We screened 10 crystals of space group Cmcm for a longitudinal speed of sound of 5.864 km/s, within 0.100 km/s, by calculating one candidate at a time with PET-OMat-S in UPET 0.3.1. For all candidates, the mean atomic mass was available beforehand and is listed below.

| candidate | mean atomic mass (u) |
|---|---|
| Si | 28.1 |
| Al2Ru | 51.7 |
| NbV2C | 51.7 |
| HfTi2AlN | 63.0 |
| ScZrHf2N | 101.4 |
| TaCoCu | 101.1 |
| ZrTi2N3 | 38.2 |
| WSiGe | 94.9 |
| Li2FeO4 | 19.1 |
| Co3SiGe | 55.5 |

Previous results on crystals of space group Cmcm showed the mean atomic mass and the longitudinal speed of sound mostly moving in opposite directions, those with a higher mean atomic mass having a lower longitudinal speed of sound. This guided the search.

For Al2Ru, calculated first, the longitudinal speed of sound came out as 6.718 km/s.

To lower the result, we selected HfTi2AlN, whose mean atomic mass of 63.0 u was higher, and obtained 6.175 km/s.

The result exceeded the target, so a candidate with a higher mean atomic mass was calculated next. For WSiGe, with 94.9 u, the result was 5.849 km/s.

The search among crystals ended here, as this candidate matched the target within the tolerance.